### Screening single layers by effective electron mass

I look for an effective electron mass of 0.40 mₑ, within 0.06 mₑ, among 10 single layers. Each candidate is calculated separately with PBEsol in the unnamed code. Known minimum direct gaps of the candidates, from earlier calculations:

```
candidate     minimum direct gap (eV)
MgGeSn2O4                        2.53
Sc5SbSe9                         1.17
Pb3BiSb5Te12                     1.02
Sn2BiPCl2                        0.38
Hf2TiSnS8                        0.63
Bi5SbSe9                         0.93
NbAgCl6                          1.44
Bi6Te4Se4S                       1.14
NaNbCl6                          2.34
Sc2Bi2Te5Se                      1.07
```

For single layers, I know from earlier results that the effective electron mass is mostly larger when the minimum direct gap is larger. I pick candidates accordingly.

I begin with NbAgCl6 and get an effective electron mass of 1.71 mₑ.

That is above the target. Next is Sn2BiPCl2, with a smaller minimum direct gap of 0.38 eV. Result: 0.09 mₑ.

A linear estimate gives a minimum direct gap of about 0.58 eV. Among the remaining candidates, Hf2TiSnS8 is closest with 0.63 eV. It gives 0.36 mₑ.

This crystal meets the target. Done after three runs.